At which number of layers does WSeS (P-3m1) attain a band gap of 0.822 eV, to within 0.040 eV? This was determined from PBE calculations performed with CP2K. The structures entering these calculations had been optimized with PBE+D3(BJ). Calculations are available only at the following settings: 1, 2, 3 and 5 layers.

The first run, at 1 layer, gives 1.841 eV. Since the initial calculation was performed at the extreme setting and already exceeded the target, the search could continue in one direction only. The setting 2 layers was examined next and yielded 1.346 eV. The previous change moved the value toward the target without reaching it. Proceeding further, to 3 layers, yields 0.908 eV. The value approached the target but did not reach it. A run further along, at 5 layers, gives 0.815 eV. This agrees with the target of 0.822 eV within the tolerance, and the search ends after four runs.